For La2O3 (P-3m1), we look for the biaxial strain in the (0001) plane that brings the density to 6.839 g/cm³, allowing a deviation of 0.006 g/cm³, and we do so by running PBEsol calculations in GPAW 26.7.0. In answering this, we are restricted to the settings at which a run can be made, namely -2.4, -1.6, -0.8 and 0 %.

Starting at 0 %, we obtain 6.760 g/cm³. So far the result is too low. Physics tells us that stretching a crystal usually lowers its density, and following that hint we move to −0.8 %, where the value comes out at 6.799 g/cm³. A straight line through the last two runs reaches the target at about −1.62 %. The nearest available setting is −1.6 %, which gives 6.841 g/cm³. This meets the target of 6.839 g/cm³ within the tolerance, which brings the search to an end.